At which biaxial strain in the (001) plane does the volume per atom of Fe2CoNi (Pmmm) reach 10.339 Å³, within 0.030 Å³? This is determined here through LDA calculations in VASP. The runs were restricted to -2, -1, 0, +1 and +2 %, and no other settings can be evaluated.

At -2 %, the initial calculation yields 9.749 Å³.

At this stage the result is too low. It is known that stretching a crystal usually gives it more volume. The search therefore moves to -1 %, where the value is 9.882 Å³.

On a linear estimate from the last two runs, about +2.4 % is required. The run at +2 %, closest to this, gives 10.333 Å³.

The value is sufficiently close to the target of 10.339 Å³, and the search is complete after three runs.